Using the unnamed code with PBEsol, I searched for the biaxial strain in the (001) plane at which the static permittivity of Ba2LaTaO6 (C2/m) comes to 33.85, within 0.40. The runs are limited to the following settings: -3, -2, -1 and 0 %.

Starting point 0 %, result 40.09. The value from the first run is too high, and that run used the end setting of the range. So the only settings worth trying are on the opposite side. With −2 % the result is 33.70. Close enough to the target of 33.85. Done after two runs. For exactly 33.85, interpolation between the runs gives roughly −1.95 %.